This study addressed the biaxial strain in the (010) plane required for a volume per atom of 24.81 Å³ in KInP2S7 (C2), within 0.06 Å³. The volume per atom was calculated with PET-MAD-S 1.6 using UPET. Only the settings -4.5, -3, -1.5 and 0 % were available for the calculations.

At 0 %, the initial run resulted in 25.50 Å³. The next step followed from the fact that stretching a crystal usually gives it more volume. Given that the value so far was too high, -1.5 % was evaluated and produced 25.32 Å³. A linear estimate from the last two runs placed the target near -5.8 %. The run at -4.5 %, the closest available setting, yielded 24.27 Å³. Drawing a straight line through the last two points gave an estimate of about -3.0 %. The nearest available setting was -3 %, which gave 24.79 Å³. The target was met at -3 %, with 24.79 Å³, after four runs.